### Crystals of space group R-3m: search by longitudinal speed of sound

Target: a longitudinal speed of sound of 10.3 km/s ± 0.2 km/s, among 13 crystals of space group R-3m. Each longitudinal speed of sound is calculated individually with PET-MAD-S 1.6 in UPET. The table below lists the known mean atomic mass for every candidate.

| candidate | mean atomic mass (u) |
|---|---|
| YHfC2 | 72.85 |
| Ta4NbC5 | 87.68 |
| Nb5CN4 | 53.26 |
| K4PdPt | 76.32 |
| ZnPbSe2 | 107.63 |
| ZrHf4N5 | 87.52 |
| TaMoSi2 | 83.27 |
| ZnGeSe2 | 73.99 |
| Si2CN | 20.55 |
| GeSn4Te5 | 118.55 |
| Al2CS | 24.51 |
| PtSnO2 | 86.45 |
| ZnSnSe2 | 85.51 |

For crystals of space group R-3m, earlier results link a higher mean atomic mass to a lower longitudinal speed of sound in most cases. This trend guides which candidate is tried next. Starting with ZnGeSe2, we obtain a longitudinal speed of sound of 4.4 km/s. Below the target, so the search turns to a lower mean atomic mass. Si2CN, at 20.55 u, yields 10.3 km/s. This crystal matches the target of 10.3 km/s, and the search ends after two runs.